### Y (hcp): energy above the undeformed crystal against shear strain ε_xz

For Y (hcp), the energy above the undeformed crystal is to be brought to 2.1 meV/atom within 0.2 meV/atom by choosing the shear strain ε_xz. Runs use PBEsol in the unnamed code. Calculations are limited to +0.29, +0.57, +0.86, +1.14, +1.43, +1.71 and +2 %.

The search begins at +1.14 %, which gives 1.3 meV/atom. +2 % is tried next because the value so far is too low and the energy rises as the crystal is deformed further. The result is 4.0 meV/atom. With the target between the results at +1.14 % and +2 %, the run at +1.71 % comes next and gives 2.9 meV/atom. The target lies between the results at +1.14 % and +1.71 %, so the next run is at +1.43 %. It gives 2.1 meV/atom. The result is within the tolerance. The search is complete after four runs.